Adjusting thickness of a film with (001) faces to reach a target density of states near the Fermi level for WSi2 (I4/mmm)

PBE calculations in CP2K are used to find the thickness of a film with (001) faces at which WSi2 (I4/mmm) has a density of states near the Fermi level of 0.59 states/eV per atom, to within 0.03 states/eV per atom. The calculations used structures previously relaxed with PBEsol. Calculations can be done at 3.9, 7.8, 11.7 and 15.7 Å only.

Starting at 11.7 Å, the result is 0.50 states/eV per atom. Below target. To find the direction, a second run at 7.8 Å: 0.58 states/eV per atom. That is near enough to 0.59 states/eV per atom, so the search ends after two runs.